Adjusting strain along [010] under uniaxial stress to reach a target density for HfTi3O8 (Cmmm)

Goal: a density of 5.602 g/cm³ for HfTi3O8 (Cmmm), within 0.007 g/cm³, by adjusting the strain along [010] under uniaxial stress. All runs use PET-OMat-S in UPET. The available settings are -1.5, -0.75, 0, +0.75 and +1.5 %. I cannot run the calculation at any other value.

Starting at 0 %, I get 5.566 g/cm³. The value so far is too low. Since stretching a crystal usually lowers its density, I moved to -1.5 %, which gave 5.632 g/cm³. A linear estimate from the last two runs puts the target near -0.82 %, so I run at -0.75 %, the closest setting available. It gives 5.599 g/cm³. So the answer is -0.75 %, with 5.599 g/cm³, found in three runs.